The question was which of 15 crystals that contain hafnium has a formation energy of -1.765 eV/atom, to within 0.100 eV/atom. I calculated the formation energy for one candidate at a time with SevenNet-l3i5 in SevenNet. The table below lists each candidate together with its mean atomic mass, known beforehand.

| candidate | mean atomic mass (u) |
|---|---|
| Zr2HfSiN2 (Amm2) | 70 |
| HfSiGeO6 (P2) | 42 |
| Sr2HfTiO6 (P4/mmm) | 50 |
| HfTiO4 (Pmn2_1) | 48 |
| HfWN2 (P4/mmm) | 98 |
| HfTaSnC (P3m1) | 123 |
| HfGeN2O (Cc) | 59 |
| HfSnO4 (Pnc2) | 60 |
| HfGeN2 (R-3m) | 70 |
| ZrHfPb2O6 (Pmm2) | 78 |
| ZrHf3Si8 (Cm) | 71 |
| Hf3TiO8 (Pmm2) | 59 |
| HfRuPb2O6 (P4/mmm) | 79 |
| HfTiGe2O8 (I-4m2) | 42 |
| Zr2HfCN2 (I4/mmm) | 67 |

Earlier results for crystals that contain hafnium show that those with a higher mean atomic mass mostly have a higher formation energy, and I used that to guide the choice. The search began with HfTiGe2O8, giving -2.379 eV/atom. The value falls short, which calls for a higher mean atomic mass. Sr2HfTiO6, with 50 u, gave -3.240 eV/atom. Sr2HfTiO6 went the wrong way, contrary to the rule of thumb, which shows that the mean atomic mass is not the whole story. Since the result is below the target, I picked ZrHfPb2O6, whose mean atomic mass is higher, at 78 u. It came out at -2.494 eV/atom. Fitting a straight line to the last two results gives a mean atomic mass of 105 u or so for the target. Among the rest, HfWN2 is closest at 98 u, and its value came to -0.842 eV/atom. Going by a straight line through the last two results, the target should lie at a mean atomic mass near 87 u. I chose HfRuPb2O6 (79 u), the closest of those not yet tried, and got -1.716 eV/atom. This crystal fits the target, so no further candidates needed checking.